**Which thickness of a film with (111) faces gives Ni (fcc) the wanted mean nearest-neighbour distance**

Question: at which thickness of a film with (111) faces does the mean nearest-neighbour distance of Ni (fcc) reach 2.403 Å, within 0.001 Å? Answered by calculations with LDA in Quantum ESPRESSO 7.5. The calculations can be done at 4, 5.9, 7.9 and 9.9 Å and at no other settings.

Initial setting 9.9 Å. Result: 2.406 Å. The starting setting was the end of the available range, and its value was too high. The search can move in one direction only. Next: 5.9 Å, giving 2.399 Å.

The results at 5.9 Å and 9.9 Å enclose the target. At 7.9 Å, in between, the value is 2.403 Å. That meets the target 2.403 Å within tolerance. Search stopped after three runs.